Finding the pressure at which the lattice parameter a of H4C9N2O (C2/m) is 10.411 Å, within 0.020 Å, took several HSE06+D3 calculations in VASP, which I describe below. I should add that I can only run the calculations at 0, 0.5, 1, 1.5 and 2 GPa and at nothing in between.

My starting point was 1.5 GPa, and the result there was 10.165 Å. Since the value was too low and pressure usually shortens the lattice parameters, the sensible next step was 1 GPa. It gave 10.237 Å. Drawing a straight line through the last two results puts the target at roughly −0.21 GPa. The closest setting I could use was 0 GPa, and there the result was 10.421 Å. Since this lies within the tolerance, the search was complete after three runs.